This search finds the biaxial strain in the (100) plane that gives KInBrCl (P4mm) a density of 4.01 g/cm³, within 0.01 g/cm³. Each run is a PBEsol calculation in GPAW 26.7.0. No setting other than -1, 0, +1 and +2 % can be run.

A first calculation at +1 % returns 3.95 g/cm³.
It is known that stretching a crystal usually lowers its density. The value so far is too low, so the search continues with -1 %, which yields 4.06 g/cm³.
Drawing a straight line through the last two points puts the target near -0.1 %. At 0 %, the nearest available setting, the value is 4.01 g/cm³.
This matches the target within the tolerance. The search ends here, after three runs.